The goal is a lattice parameter a of 3.7010 Å for ZrSi2 (Cmcm), within 0.0060 Å. We look for the share of Si replaced by Ge that gives it. The runs use r2SCAN in the unnamed plane-wave code. There are runs at 0, 12.5, 62.5, 87.5 and 100 %. Those are the only settings we can use.

The first run is at 87.5 %. It gives 3.7956 Å. Too high. With only one point, the direction is unclear. A second run at 100 % gives 3.8167 Å. From a straight line through the last two runs, the target sits at roughly 31 %. Running at 12.5 %, the closest option, gives 3.7023 Å. This is close enough to 3.7010 Å. We are done, after three runs.